### Which of the crystals of space group Pm has the wanted mean nearest-neighbour distance?

Among 16 crystals of space group Pm, we look for one with a mean nearest-neighbour distance of 2.880 Å, within 0.050 Å. We calculate candidates one by one with r2SCAN+D3(BJ) in the unnamed code.

Below we list the mean atomic mass of the candidates, known beforehand.

| candidate | mean atomic mass (u) |
|---|---|
| GeSnSe2S2 | 69 |
| ReMoSeS3 | 76 |
| Al2Bi2Te3S3 | 95 |
| Si3CN4 | 19 |
| HfTiSe6 | 88 |
| Zr3TiAl3Ga | 59 |
| Ag2C2SN2O | 39 |
| Nb2S3O | 50 |
| ScBr2Cl | 60 |
| In2Bi2Te3S3 | 113 |
| Ga2Bi2Te3S3 | 104 |
| Hf2ReWSe3S5 | 94 |
| VW3Te4S4 | 103 |
| NbW3Te4S4 | 107 |
| Bi4Te2Se3S | 136 |
| GaIn3Se2S2 | 80 |

Earlier results for crystals of space group Pm show that those with a higher mean atomic mass mostly have a larger mean nearest-neighbour distance. We use this to guide the choice. We start with ScBr2Cl, whose mean nearest-neighbour distance comes out at 2.614 Å. That is too low, so we turn to a crystal with a higher mean atomic mass: GaIn3Se2S2, with 80 u. It gives 2.489 Å. GaIn3Se2S2 goes the wrong way. The rule of thumb fails here, and other factors besides the mean atomic mass matter. We need a higher value, so we choose In2Bi2Te3S3, with a higher mean atomic mass of 113 u. Its result is 2.746 Å. Joining the last two results with a straight line, we expect the target near a mean atomic mass of 130 u. The nearest candidate left is Bi4Te2Se3S, with 136 u. It yields 2.895 Å. The result lies within the tolerance of the target, which makes this the crystal we seek.